The question addressed here is what biaxial strain in the (001) plane gives SrFeNO2 (P4/mmm) a strain normal to the plane of 0.113 %, within 0.020 %. It is answered by a sequence of SevenNet-0 calculations in SevenNet 0.13.0. Calculations are available only at the following settings: -2, -1, +1 and +2 %.

The first run, at +1 %, gives −0.087 %. So far the result is too low. It is known that a crystal that is stretched in a plane usually gets thinner across it. The search therefore moves to −2 %, which yields 0.126 %. The deviation from the target is within the tolerance, and the search stops here. If the runs are interpolated, a value of precisely 0.113 % corresponds to a setting of approximately −1.82 %.